At which biaxial strain in the (0001) plane does the band gap of ZrHf2S6 (P-3m1) reach 0.59 eV, within 0.01 eV? This is answered by calculations with PBE+D3(BJ) in GPAW 26.7.0. The possible settings for a run are limited to -2.25, -1.5, -0.75 and 0 %, so the answer has to be found among these values.

A first calculation at 0 % returns 0.73 eV. The value obtained at the extreme setting used first is too high. This leaves only the settings on one side to be examined, beginning with −0.75 %, for which the calculation gives 0.69 eV. A linear estimate from the last two points puts the target near −2.62 %, so the run is made at −2.25 %, the closest setting available, and gives 0.60 eV. At −2.25 %, with 0.60 eV, the target is met, after three runs in total.